# Finding the pressure at which AlB2As3 (P-3m1) reaches a target volume per atom

Calculations with PBE+D3(BJ) in VASP are used to determine the pressure at which the volume per atom of AlB2As3 (P-3m1) equals 16.010 Å³, within a tolerance of 0.020 Å³. Each run must use one of the following settings: 0, 0.5, 1 and 1.5 GPa.

At 0 GPa, the calculation yields 16.135 Å³.

It is known that pressure lowers the volume per atom. With the present value too high, the search therefore continues with 0.5 GPa, and the result is 16.008 Å³.

This agrees with the target of 16.010 Å³ within the tolerance, which concludes the search after two runs.

By interpolation, the setting giving exactly 16.010 Å³ is about 0.492 GPa.